Finding the biaxial strain in the (0001) plane that gives CuIr (WC type) the right volume per atom

The aim here is to find the biaxial strain in the (0001) plane at which the volume per atom of CuIr (WC type) reaches 13.85 Å³, within 0.02 Å³. Calculations with PBE in Quantum ESPRESSO 7.5 provide the answer. Runs are available at 0, +0.75, +1.5 and +2.25 % and at no other settings.

At 0 %, the opening run comes out at 13.50 Å³. So far the result is too low. Physics offers a guide here: stretching a crystal usually gives it more volume. Following that hint, the next run uses +1.5 % and yields 13.75 Å³.

A linear estimate from the last two runs points to roughly +2.10 %, so the next run uses the nearest available setting, +2.25 %, and yields 13.86 Å³. This is within the tolerance of the target value, so no further runs are needed.